### Finding the share of Cd replaced by Mg that sets the maximum zone-centre vibration frequency of CdTe (zinc blende)

Which share of Cd replaced by Mg brings the maximum zone-centre vibration frequency of CdTe (zinc blende) to 258 cm⁻¹? We accept results within 4 cm⁻¹. Each run is done with VASP at the PBEsol level. Runs are only possible at 0, 25, 50, 75 and 100 %.

Run 1 is at 25 % and gives 246 cm⁻¹. This is too low. One run does not show which way to go, so we try 75 % next. It gives 267 cm⁻¹. A straight line through the last two runs reaches the target at about 54 %. The nearest available setting is 50 %, which gives 256 cm⁻¹. That is within the tolerance of the target. The search ends here.